How to tune the transverse strain of AlAs (zinc blende) through the strain along [110] under uniaxial stress

Here we search for the strain along [110] under uniaxial stress that gives AlAs (zinc blende) a transverse strain of -0.8 %, to within 0.1 %. The calculations are done with LDA, using GPAW. It helps to know from the start that runs are possible only at -3, -1.5, +1.5 and +3 % and at no setting in between.

To start, we run the calculation at -3 %. It gives 0.8 %. The value so far is too high. We know that a crystal that is stretched in one direction usually shrinks across it, so the next setting should lie on the side this points to. We try +1.5 %, which gives -0.4 %. The last two runs define a straight line, and that line reaches the target near +3.0 %. The closest setting on offer is +3 %. It gives -0.8 %. This is within the tolerance, so we stop. In total the search needed three runs.